Candidates from a set of 13 films with (11-20) faces are calculated in turn, with SevenNet-l3i5+D3(BJ) in SevenNet, until one has a surface energy within 0.040 J/m² of 0.939 J/m². For each candidate, the mean nearest-neighbour distance is already available from previous calculations.

```json
[
  {"candidate": "Al2In3As3P2(11-20)", "crystal structure": "R3m", "film": "6.2 Å", "mean nearest-neighbour distance (Å)": 2.4716},
  {"candidate": "GaAlP2(11-20)", "crystal structure": "R3m", "film": "3.9 Å", "mean nearest-neighbour distance (Å)": 2.3118},
  {"candidate": "ZnCd2Te3(11-20)", "crystal structure": "P3m1", "film": "9.2 Å", "mean nearest-neighbour distance (Å)": 2.7048},
  {"candidate": "In2AsP(11-20)", "crystal structure": "R3m", "film": "4.3 Å", "mean nearest-neighbour distance (Å)": 2.5518},
  {"candidate": "ZnCdTe2(11-20)", "crystal structure": "R3m", "film": "6.6 Å", "mean nearest-neighbour distance (Å)": 2.6611},
  {"candidate": "GaInS3(11-20)", "crystal structure": "R3c", "film": "9.5 Å", "mean nearest-neighbour distance (Å)": 2.3261},
  {"candidate": "Li2TaNbO6(11-20)", "crystal structure": "R-3", "film": "5.2 Å", "mean nearest-neighbour distance (Å)": 1.8882},
  {"candidate": "Zn3CdO4(11-20)", "crystal structure": "P3m1", "film": "5.0 Å", "mean nearest-neighbour distance (Å)": 1.9524},
  {"candidate": "InCuO2(11-20)", "crystal structure": "P6_3/mmc", "film": "5.0 Å", "mean nearest-neighbour distance (Å)": 1.8991},
  {"candidate": "ZrZnO3(11-20)", "crystal structure": "R3c", "film": "5.3 Å", "mean nearest-neighbour distance (Å)": 1.9749},
  {"candidate": "ScInCdO4(11-20)", "crystal structure": "R3m", "film": "5.1 Å", "mean nearest-neighbour distance (Å)": 2.0644},
  {"candidate": "KBiS2(11-20)", "crystal structure": "R-3m", "film": "12.3 Å", "mean nearest-neighbour distance (Å)": 2.7558},
  {"candidate": "InGaZnO4(11-20)", "crystal structure": "R3m", "film": "5.0 Å", "mean nearest-neighbour distance (Å)": 1.9532}
]
```

Among films with (11-20) faces, a larger mean nearest-neighbour distance has mostly gone with a lower surface energy in earlier results. The choice of candidates follows this. The first candidate is KBiS2(11-20). Its surface energy comes out as 0.503 J/m². Since the value is too low, the search moves to a smaller mean nearest-neighbour distance. GaInS3(11-20), with 2.3261 Å, gives 0.509 J/m². The value lies below the target. Next comes Zn3CdO4(11-20), which has a smaller mean nearest-neighbour distance, namely 1.9524 Å, and gives 1.035 J/m². A straight line through the two most recent points reaches the target at a mean nearest-neighbour distance of roughly 2.0206 Å. The nearest candidate left is ScInCdO4(11-20), at 2.0644 Å, and its result is 1.245 J/m². ScInCdO4(11-20) does not follow the expected trend, since its result lies further from the target. The mean nearest-neighbour distance is not the only influence. The search is continued. A value above the target calls for a larger mean nearest-neighbour distance. The choice is GaAlP2(11-20), whose mean nearest-neighbour distance is 2.3118 Å, and its result is 0.940 J/m². The result matches the target of 0.939 J/m² within the tolerance. This crystal is the one looked for.